In this example, the question is which of 12 crystals that contain oxygen has a band gap of 2.24 eV, within 0.10 eV. We calculate the band gap for one candidate at a time, using PBEsol in VASP 6.6.1. Here is the formation energy of every candidate, taken from earlier calculations:

| candidate | structure | formation energy (eV/atom) |
|---|---|---|
| Hf2GeO6 | P-3m1 | -2.7649 |
| Li4MgPbO4 | C2/m | -1.7464 |
| Sc3NO3 | R-3m | -3.0835 |
| CsGaMo2O6 | P4/mmm | -1.7257 |
| AgSnBO4 | I-4 | -1.5088 |
| Sc2SO2 | I4/mmm | -2.9942 |
| HfTi5O6 | P-6 | -2.7368 |
| Cd2SiO4 | Imma | -1.7141 |
| Ca6TiO8 | Fm-3m | -3.1302 |
| LaP3O9 | C222_1 | -2.6286 |
| MgIn2O4 | I4/mmm | -1.5555 |
| LaTaO4 | Cmmm | -3.0837 |

Here a trend helps: among crystals that contain oxygen, a higher formation energy mostly goes with a smaller band gap, according to earlier results. This guides which candidate to try next.

Starting with Sc3NO3, the calculation yields 1.83 eV.

Because the result is too low, we choose Ca6TiO8, whose formation energy of -3.1302 eV/atom is lower. Its result is 3.48 eV.

Because the result is too high, we choose LaTaO4, whose formation energy of -3.0837 eV/atom is higher. Its result is 2.30 eV.

This is the crystal we were looking for, so the search is finished.